## Determining the share of Re replaced by V needed for a given lattice parameter a of AlRe3 (Fm-3m)

This section shows how the share of Re replaced by V needed for a lattice parameter a of 6.1115 Å in AlRe3 (Fm-3m) can be found by calculation. We accept a deviation of 0.0040 Å and use MS2 in GPAW. It should be kept in mind that runs are possible at 0, 33.3, 66.7 and 100 % and at no other settings.

At 100 %, the calculated value is 6.0331 Å. With the first run at an end of the range and its result too low, the remaining candidates lie on one side. 33.3 % is run next and gives 6.0766 Å. We are still short of the target, although the direction is right. We therefore proceed to 0 % and find 6.1090 Å. The value agrees with the target of 6.1115 Å within the tolerance, which concludes the search after three runs.

All of the calculations described above are gathered below, listed in the order in which they were made.

```
share replaced (%)   a (Å)
100                 6.0331
33.3                6.0766
0                   6.1090
```